Which of 15 films with (110) faces that contain ruthenium has a work function of 3.93 eV, within 0.02 eV? The work function is calculated for one candidate at a time with PBEsol in GPAW. Earlier calculations give the mean nearest-neighbour distance of every candidate, as set out in the following table.

| candidate | crystal structure | film | mean nearest-neighbour distance (Å) |
|---|---|---|---|
| TiTaRu2(110) | P4/mmm | 4.3 Å | 2.554 |
| CoRuSiGe(110) | P4mm | 4.4 Å | 2.344 |
| AlGaIrRu(110) | P4mm | 8.5 Å | 2.550 |
| Al4Co3Ru(110) | P4/mmm | 6.1 Å | 2.443 |
| TaVRu2(110) | P4/mmm | 10.3 Å | 2.558 |
| Ga2Fe3Ru3(110) | – | 8 Å, Ru at the surface | 2.490 |
| Zr5Pt2Ru3(110) | – | 11 Å, Pt at the surface | 2.770 |
| Zr5Ru3Mo2(110) | – | 11 Å, Mo at the surface | 2.795 |
| NiRu3(110) | Pmmm | 8.6 Å | 2.539 |
| NbAlRu2(110) | Heusler | 4.3 Å | 2.514 |
| Al2CoRu(110) | P4/mmm | 4.1 Å | 2.437 |
| TiRu(110) | CsCl type | 17.2 Å | 2.601 |
| FeRu2Sn(110) | Heusler | 8.7 Å | 2.570 |
| NiIrRu2(110) | – | 8 Å, Ni at the surface | 2.508 |
| Al2CuRu(110) | Cmme | 6.4 Å | 2.503 |

For films with (110) faces that contain ruthenium, earlier calculations indicate that the work function is mostly smaller where the mean nearest-neighbour distance is larger. The selection of candidates follows this trend.

The search begins with AlGaIrRu(110), which gives 4.94 eV.

The value lies above the target, so Zr5Pt2Ru3(110), whose mean nearest-neighbour distance of 2.770 Å is larger, is calculated next, giving 3.94 eV.

This crystal meets the target within the tolerance and is the one sought, found after two runs.